At which pressure does the mean nearest-neighbour distance of CoCuAg (Imm2) come to 2.5853 Å, within 0.0030 Å? Calculations with EAM in LAMMPS give the answer. Results can be looked up for the settings 0, 1.5, 3 and 6 GPa, but not for any intermediate setting.

The search begins with a run at 0 GPa. The result is 2.6107 Å. The value so far is too high. Since pressure usually brings the atoms closer together, the next run moves to 1.5 GPa, which gives 2.6014 Å. The last two runs, joined by a straight line, point to about 4.1 GPa. The nearest available setting is 3 GPa. It gives 2.5928 Å. That moved in the right direction but fell short, so we go on to 6 GPa and get 2.5775 Å. The target of 2.5853 Å lies between the results for 3 GPa and 6 GPa, two neighbouring settings, and neither comes close enough. The best available is 3 GPa at 2.5928 Å. Interpolating linearly between them puts the target at roughly 4.5 GPa.